Goal: find which of 12 crystals of three elements has a transverse speed of sound of 1.950 km/s, within 0.080 km/s. We calculate the transverse speed of sound one candidate at a time with SevenNet-l3i5 in SevenNet 0.13.0.

The table below gives the mean atomic mass, known in advance, for each candidate.

\begin{tabular}{lr}
\hline
candidate & mean atomic mass (u) \\
\hline
AlCuRu2 (I-4m2) & 73 \\
GaInBi2 (P-4m2) & 151 \\
Mg3Se2S (Imm2) & 44 \\
FePdSn2 (P6/mmm) & 100 \\
ZrMoN2 (P-3m1) & 54 \\
Ta2BP (R-3m) & 101 \\
Ta2CdO6 (P4\_2/mnm) & 63 \\
BaGeO3 (cubic perovskite) & 52 \\
PdPtGe2 (Pmn2\_1) & 112 \\
GaW3C (Pm-3m) & 127 \\
Sr2NF (Fd-3m) & 52 \\
NbSbO5 (Cc) & 42 \\
\hline
\end{tabular}

For crystals of three elements, earlier results link a higher mean atomic mass to a lower transverse speed of sound in most cases. That guides which candidate comes next.

1. We start with NbSbO5 and get 3.443 km/s.
2. The result lies above the target. Next is PdPtGe2, whose mean atomic mass is higher (112 u), and it yields 1.498 km/s.
3. A straight line through the last two results puts the target at a mean atomic mass of about 96 u. Of the candidates left, FePdSn2 comes nearest (100 u) and gives 1.807 km/s.
4. The result lies below the target. Next is AlCuRu2, whose mean atomic mass is lower (73 u), and it yields 1.937 km/s.

That settles it. This crystal is the one sought, found after four runs.